# The density of NiAs (NiAs type) as a function of strain along [0001] under uniaxial stress

Using PBEsol in the unnamed plane-wave code, I searched for the strain along [0001] under uniaxial stress that brings the density of NiAs (NiAs type) to 7.961 g/cm³, within 0.004 g/cm³. Runs can be done at -1.5, -0.75, 0, +0.75 and +1.5 % and at no other setting.

The first run, at +0.75 %, gave 7.983 g/cm³.

At this point the result was too high. It is known that stretching a crystal usually lowers its density, and that told me which side to search on. The next setting was +1.5 %, with a result of 7.961 g/cm³. Since this lies within the tolerance, no further runs were needed. The search took two runs in total.